Calculations with r2SCAN+D3(BJ)-ATM in the unnamed code, done one candidate at a time, were used to find which of 12 crystals that contain indium has a transverse speed of sound of 3.4 km/s, within 0.1 km/s. Earlier calculations give the following mean nearest-neighbour distances for the candidates:

| candidate | structure | mean nearest-neighbour distance (Å) |
|---|---|---|
| AlIn2N3 | Cm | 2.00 |
| GaIn2N3 | Cm | 2.03 |
| ScInN2 | P3m1 | 2.11 |
| In4SbAs3 | P-43m | 2.67 |
| Al2In2SbAsP2 | Pmm2 | 2.48 |
| GaIn3As3P | Amm2 | 2.50 |
| In4SbAsP2 | Pmm2 | 2.61 |
| GaIn3BiAs3 | Amm2 | 2.62 |
| In2SeS | Pmn2_1 | 2.57 |
| InAs | zinc blende | 2.63 |
| InSe | rock salt | 2.92 |
| In4SbP3 | P-43m | 2.60 |

For crystals that contain indium, previous results show a trend: larger mean nearest-neighbour distance, mostly lower transverse speed of sound. The choice of candidates follows it.

1. GaIn3BiAs3 first: 2.0 km/s.
2. Below target, so the next candidate has a smaller mean nearest-neighbour distance: GaIn2N3 at 2.03 Å. It gives 3.2 km/s.
3. Too low. Moving to a smaller mean nearest-neighbour distance, I ran AlIn2N3 (mean nearest-neighbour distance 2.00 Å) and got 3.5 km/s.

This crystal meets the target within the tolerance. Total: three runs.